This part of the report searches for the biaxial strain in the (0001) plane that gives Mg2SiGeO6 (R3) a mean nearest-neighbour distance of 1.870 Å, within 0.001 Å, based on calculations with MACE-MPA-0+D3(BJ) in MACE. Only the settings 0, +0.5, +1 and +1.5 % were available for the runs.

A first run was made at 0 % and gave 1.856 Å.

Physics gives a clear hint here: stretching a crystal usually moves its atoms apart. With the value too low, the next setting to try was +1 %, and it produced 1.865 Å.

According to a straight line through the last two points, the target lies at about +1.56 %. The nearest setting that can be used is +1.5 %, which gives 1.870 Å.

Finally, +1.5 % gives 1.870 Å, meeting the target of 1.870 Å after three runs.